Using VASP 6.6.1 at the PBE level, we search for the biaxial strain in the (001) plane at which Ta3Nb3As2P4 (Cm) attains a density of 9.465 g/cm³, to within 0.020 g/cm³. Runs are available exclusively at -3, -2, -1 and 0 %, and no intermediate settings were examined.

The search begins at 0 %, where the value is 9.190 g/cm³. The result to date is too low. It is established that stretching a crystal usually lowers its density, so the search continues with -1 %, for which a value of 9.293 g/cm³ is obtained. From a linear estimate through the last two points, the target should lie at roughly -2.7 %. At -3 %, the closest available setting, we obtain 9.506 g/cm³. The runs at -3 % and -1 % lie on either side of the target, so -2 % is tried next and yields 9.398 g/cm³. Although the results for the adjacent settings -3 % and -2 % enclose the target of 9.465 g/cm³, neither is sufficiently close. The search therefore ends without a match, the best result being 9.506 g/cm³ for -3 %. Interpolating linearly gives an estimate of roughly -2.6 %.